I look for the biaxial strain in the (001) plane that gives GaN (zinc blende) a maximum zone-centre phonon frequency without LO shift of 538.38 cm⁻¹, within 1.00 cm⁻¹. Method: r2SCAN, run in the unnamed code. My choice is limited to 0, +1, +2 and +3 %.

The first run, at +1 %, gives 540.73 cm⁻¹. The result is too high. With only one point I do not know which way to move, so I run 0 %: 546.13 cm⁻¹. Further from the target than before. I switch sides and run +2 %, which gives 534.78 cm⁻¹. No setting meets the tolerance. The target lies between the results of +1 % and +2 %, but neither is close enough. The closer one is +1 %, with 540.73 cm⁻¹. A straight line between the two results reaches 538.38 cm⁻¹ at about +1.4 %.